Which of 11 crystals that contain gallium has a mean nearest-neighbour distance of 2.53 Å, within 0.03 Å? The mean nearest-neighbour distance is calculated for one candidate at a time. The calculations use MACE-MPA-0 in MACE 0.3.16.

The mean atomic mass is already available for all candidates. The table gives it.

```
candidate          mean atomic mass (u)
Al4GaIn3O12 (R3)                     36
GaIn3As3N (Pmm2)                     82
Ga4BiSb3 (Pmm2)                     107
Ga2InN3 (C222_1)                     49
Ga3InN4 (I4/mmm)                     48
AlGa4InSb6 (P3m1)                    96
Y2Sc2GaN5 (R3m)                      41
NbGaCo2 (P4/mmm)                     70
AlGa3Sb3As (R3m)                     85
Al4Ga2Sb3As3 (Cm)                    70
Ga4Sb3As (Cm)                        90
```

For crystals that contain gallium, earlier results link two properties. When the mean atomic mass is higher, the mean nearest-neighbour distance is mostly larger. The search follows this trend. The first candidate is Y2Sc2GaN5. Its mean nearest-neighbour distance comes out at 2.30 Å. The result is below the target. A crystal with a higher mean atomic mass is needed. NbGaCo2 has a mean atomic mass of 70 u, and it gives 2.54 Å. This crystal meets the target of 2.53 Å. The search is complete.